For 12 sheets that contain zirconium, the task is to find one whose ionisation energy equals 5.71 eV within 0.04 eV, by calculating the ionisation energy of single candidates in VASP with PBE+D3(BJ). Values of mean nearest-neighbour distance from earlier calculations are given for all candidates in the following table.

| candidate | form | mean nearest-neighbour distance (Å) |
|---|---|---|
| ZrSnSe3S | single layer | 2.6213 |
| ZrMo2O8 | 2 layers | 1.7908 |
| ZrTiN2Cl2 | single layer | 2.2115 |
| ZrHfSe2S2 | 2 layers | 2.5835 |
| ZrPtSn2Se8 | single layer | 2.6097 |
| Zr2HfSe6 | single layer | 2.6760 |
| ZrHf2S6 | single layer | 2.5422 |
| ZrBrN | turned 180°, Br over N | 2.3906 |
| Zr2Se3S | single layer | 2.6216 |
| ZrHf4S10 | 2 layers | 2.5385 |
| Zr2PtSnS8 | single layer | 2.4721 |
| Zr2Hf3S10 | single layer | 2.5447 |

Among sheets that contain zirconium, a larger mean nearest-neighbour distance has mostly been found together with a lower ionisation energy in earlier results, and the search is guided accordingly.

The search begins with ZrBrN, giving 6.17 eV.

As the last result is too high, ZrHf2S6, with a larger mean nearest-neighbour distance (2.5422 Å), was calculated next and gave 6.35 eV.

The result for ZrHf2S6 moved away from the target, contrary to the rule of thumb, so the mean nearest-neighbour distance is evidently not the only factor. The search continues. Since the value was above the target, Zr2HfSe6 was tried next, with a larger mean nearest-neighbour distance of 2.6760 Å. The result was 5.50 eV.

Joining the last two results by a straight line, the target corresponds to a mean nearest-neighbour distance of approximately 2.6429 Å. The calculation for Zr2Se3S, the nearest remaining candidate at 2.6216 Å, gave 5.60 eV.

A straight line through the last two results put the target at a mean nearest-neighbour distance of about 2.5618 Å. Of the remaining candidates, Zr2Hf3S10 came nearest (2.5447 Å) and gave 6.35 eV.

A linear estimate from the last two points places the target near a mean nearest-neighbour distance of 2.6103 Å. The closest remaining candidate is ZrPtSn2Se8, at 2.6097 Å, which yielded 5.68 eV.

The result lies within the tolerance, and the crystal is taken as the one that was looked for.